At which share of Ga replaced by Al does the Poisson's ratio of BeGa2O4 (P2_1/m) reach 0.326, within 0.001? I answer this with MACE-MPA-0 calculations in MACE. Runs were possible only at 25, 50, 75 and 100 %, so the answer is limited to these settings.

At 50 %, the first result is 0.322. As the value is too low and one run leaves the direction open, my second run is at 25 %, with 0.326. This falls within the tolerance, so I ended the search.